Question: at which biaxial strain in the (001) plane does the volume per atom of NaSbS2 (C2/m) reach 21.9 Å³, within 0.1 Å³? Calculations with PBEsol in VASP answer it. Runs are possible only at -1.5, 0, +1.5 and +3 %.

The first try uses 0 % and yields 22.3 Å³.

The current result is too high. It is known that stretching a crystal usually gives it more volume. This points to -1.5 %, which gives 21.9 Å³.

The value falls within the tolerance. No further run is needed.